A wanted band gap among crystals that contain sulfur: work so far

This search covers 12 crystals that contain sulfur. The target is a band gap of 1.1 eV, with a tolerance of 0.1 eV, and I calculate the candidates singly with PW91 in Quantum ESPRESSO. The crystal structures used here had already been relaxed with r2SCAN before I ran these calculations. The candidates are listed below with their known values of mean atomic mass.

| candidate | structure | mean atomic mass (u) |
|---|---|---|
| SnS2 | I-42d | 60.9 |
| Tl3AsSe2S | Cm | 125.4 |
| Zn2SeS | P3m1 | 60.4 |
| Pb2TeS | P4/nmm | 143.5 |
| ZnBeTeS | Cm | 58.5 |
| Cd3Se2S | Cmc2_1 | 87.9 |
| K2S | antifluorite | 36.8 |
| Ba2AuSbS4 | Pmmm | 90.2 |
| Cd2SeS | P3m1 | 84.0 |
| Cd6TeSe4S | Cm | 95.8 |
| Tl3AsSeS2 | Cm | 118.7 |
| Tl3AsS3 | R3m | 112.0 |

I used a trend from earlier results for crystals that contain sulfur. Those with a higher mean atomic mass mostly have a smaller band gap.

Starting with Pb2TeS, I get 0.3 eV for the band gap.

The value is below the target. I therefore chose Tl3AsS3, with its lower mean atomic mass of 112.0 u, and got 1.1 eV.

This is the crystal I was looking for, so the search ends after two runs.